The aim is to identify, among 11 crystals of space group Imm2, a crystal whose volume per atom is 23.894 Å³ to within 0.500 Å³. Candidates are calculated one after another with optB88-vdW using CP2K. For every candidate, the mean atomic mass is available in advance, as shown here.

| candidate | mean atomic mass (u) |
|---|---|
| AlB3N4 | 14.4 |
| Ta3Nb2Si2C3 | 82.1 |
| Mo2Te3S | 101.1 |
| Al2GaAs3 | 58.1 |
| W2TeSe3 | 122.0 |
| Ba3SrBiSb | 138.4 |
| Si2Ge3Sn | 65.5 |
| Ge3PbSe2S2 | 80.9 |
| AlPd3Pb2Br2 | 115.1 |
| WMo3Te8 | 124.4 |
| AlGa4As5 | 68.0 |

The search draws on a tendency seen in earlier results for crystals of space group Imm2, where those with a higher mean atomic mass mostly also have a larger volume per atom.

1. For AlB3N4, the first crystal calculated, the volume per atom is 10.528 Å³.
2. This result is too low. A crystal with a higher mean atomic mass is therefore next. This is AlGa4As5, with a mean atomic mass of 68.0 u. It gives 23.969 Å³.

As the result falls within the tolerance, this crystal is the one the search was for.